Finding the biaxial strain in the (001) plane that gives Zr3Ag (Cu3Au type) a target volume per atom

At which biaxial strain in the (001) plane does the volume per atom of Zr3Ag (Cu3Au type) come to 21.113 Å³, within 0.010 Å³? This is determined here with r2SCAN calculations carried out in VASP 6.6.1. The calculations are possible at the settings -1.5, -1, -0.5 and 0 % and at no others.

At 0 %, the first run gives a value of 21.276 Å³. Stretching a crystal usually gives it more volume, as is known from physics. With the current value too high, this fixes the side on which the next setting lies, and −0.5 % was therefore run. Its result was 21.198 Å³. A straight line through the last two results reaches the target at about −1.04 %. The nearest available setting is −1 %, which gives 21.116 Å³. This is close enough to the target to end the search, which took three runs in total.

Each of the runs mentioned above is listed in the table that follows, in the order of calculation.

| strain (%) | volume per atom (Å³) |
|---|---|
| 0 | 21.276 |
| −0.5 | 21.198 |
| −1 | 21.116 |